We sought the biaxial strain in the (100) plane at which the volume per atom of FeNiW4B4 (C2/m) reaches 10.35 Å³, within 0.04 Å³. The volume per atom was calculated with PBEsol in VASP 6.6.1. Only -3, -1.5, 0, +1.5 and +3 % are available as settings for the runs.

The run at 0 % gives 10.16 Å³. It is known that stretching a crystal usually gives it more volume. The result so far was too low, so the next setting was +1.5 %. This gave 10.36 Å³. This meets the target within the tolerance. The search required two runs.